The band gap of crystals that contain selenium and a search for a target value

Using HSEsol in VASP 6.6.1, I calculate the band gap of one candidate at a time until one of 9 crystals that contain selenium reaches 2.11 eV, within 0.05 eV. For the structures themselves I relied on a prior relaxation with r2SCAN+D3(BJ).

I do not need to calculate the mean atomic mass. It is known for all candidates and listed here.

```
candidate,mean atomic mass (u)
Ga2TeSe (P-6m2),86.5
Ga2TeSe (R3m),86.5
Sb4Te3Se3 (C2/m),110.7
W4Se5S3 (Cm),102.2
GeSnBi4Se8 (Cm),118.5
ZrSe2 (P2_1/c),83.1
Sn3Se4S2 (P3m1),81.8
Ta2WSe4S2 (P3m1),102.9
ScAlSe3 (P3m1),61.8
```

I choose the next candidate using a trend from earlier results: in crystals that contain selenium, a higher mean atomic mass mostly comes with a smaller band gap.

I begin the search with ZrSe2 and obtain a band gap of 0.95 eV. That is too low, so I turn to a crystal with a lower mean atomic mass: ScAlSe3, whose mean atomic mass is 61.8 u. It gives 2.12 eV. This candidate is the one I wanted, found after two runs.